Which strain along [0001] under uniaxial stress gives CoIr (R-3m) a maximum atomic spin moment of 1.41 μB, within 0.01 μB? We answer this with PBEsol calculations in VASP. We restrict the search to -2.4, -1.2, 0, +1.2 and +2.4 %, since these are the only settings at which a run is possible.

We begin at +1.2 %, which gives 1.50 μB. Too high. With only one run we lack a direction, so we calculate at +2.4 % and find 1.53 μB.

If we draw a straight line through the last two results, it hits the target near −2.4 %. At −2.4 %, the nearest setting, we obtain 1.41 μB. This is within the tolerance, so the search stops here.